# Searching among crystals of three elements for a chosen band gap

Among 10 crystals of three elements, the aim is to find one with a band gap of 3.919 eV, within 0.100 eV. The band gap is calculated with DD-r2SCANH in VASP 6.6.1, one candidate at a time. The atomic positions and cell shapes had been optimised with PBEsol in advance.

The following table gives the known mean atomic mass of each candidate.

```json
[
  {"candidate": "TaAgO3 (cubic perovskite)", "mean atomic mass (u)": 67},
  {"candidate": "Si3Ge3N8 (R3)", "mean atomic mass (u)": 30},
  {"candidate": "LiHS (Pmc2_1)", "mean atomic mass (u)": 13},
  {"candidate": "KMnSb (P4/nmm)", "mean atomic mass (u)": 72},
  {"candidate": "CaTiO3 (Amm2)", "mean atomic mass (u)": 27},
  {"candidate": "MgZnS2 (P-4m2)", "mean atomic mass (u)": 38},
  {"candidate": "CsMnSb (P4/nmm)", "mean atomic mass (u)": 103},
  {"candidate": "SrTiO3 (Amm2)", "mean atomic mass (u)": 37},
  {"candidate": "BaTiO3 (Amm2)", "mean atomic mass (u)": 47},
  {"candidate": "ZnCd3Se4 (P-43m)", "mean atomic mass (u)": 90}
]
```

Earlier results for crystals of three elements show that the mean atomic mass and the band gap mostly move in opposite directions. This trend guides the choice of candidates. For the first candidate, TaAgO3, the band gap is 3.648 eV. The result is below the target. Moving to a lower mean atomic mass leads to MgZnS2, whose mean atomic mass is 38 u. The calculation gives 4.560 eV. This result is too high. A crystal with a higher mean atomic mass is taken next. This is BaTiO3, with a mean atomic mass of 47 u, and it gives 3.974 eV. This is the crystal that was looked for. No further candidate needs to be examined.